Target: a Debye temperature of 342 K for Ni4W (I4/m), within 3 K. The share of Ni replaced by Pt is varied, and each run is calculated with PBEsol in the unnamed code. The available settings are limited to 25, 50, 75 and 100 %.

At 100 %, the first run yields 328 K. With the value of the first run too low at the extreme setting, the search can proceed in one direction only. It continues with 75 %, giving 341 K. This is within tolerance of the target, 342 K, and the search ends after two runs.